Finding a crystal with a wanted band gap among crystals that contain tin

The question here is which of 8 crystals that contain tin has a band gap of 5.97 eV, within 0.03 eV. The band gap is calculated one candidate at a time with PBE0+D3(BJ) in the unnamed plane-wave code. A separate method, PBEsol, was used to relax the crystal structures before these calculations were made.

Each candidate's mean atomic mass is known in advance and appears in the table below.

| candidate | mean atomic mass (u) |
|---|---|
| Sr2ZrSnO6 (P4/mmm) | 48.12 |
| Ba2ZrSnO6 (P4/mmm) | 58.06 |
| Sr2TiSnO6 (Pmm2) | 43.78 |
| Sr2TiSnO6 (I4/m) | 43.78 |
| Ba3SrZr2Sn2O12 (I4mm) | 55.57 |
| TiSi3Sn2O12 (P2) | 31.20 |
| BaSr3Zr2Sn2O12 (I4mm) | 50.60 |
| BaSrZrSnO6 (I4/mmm) | 53.09 |

Among crystals that contain tin, the band gap has mostly been found to decrease as the mean atomic mass becomes higher in earlier results, so this helped decide which candidate to try next.

Ba2ZrSnO6 is calculated first, with a result of 4.79 eV.

The result lies below the target, so TiSi3Sn2O12 is tried next, as its mean atomic mass is lower (31.20 u). It gives 5.99 eV.

This is within the tolerance of the target, so this crystal is the one that was looked for.